The search determines the pressure at which the mean nearest-neighbour distance of Na3Sb (P6_3/mmc) reaches 2.954 Å to within 0.010 Å, using r2SCAN calculations in VASP 6.6.1. The computed data cover only the settings 0, 2, 4, 6 and 8 GPa.

A first calculation at 0 GPa yields 3.111 Å.

The result is too high, and because pressure usually brings the atoms closer together, the correction points toward 2 GPa. The run there gives 3.022 Å.

A straight line through the last two runs reaches the target at about 3.5 GPa, and the nearest available setting, 4 GPa, gives 2.957 Å.

As this lies within the tolerance, no further runs are needed. The search took three runs.

The table below gives every run in sequence.

| pressure (GPa) | mean nearest-neighbour distance (Å) |
|---|---|
| 0 | 3.111 |
| 2 | 3.022 |
| 4 | 2.957 |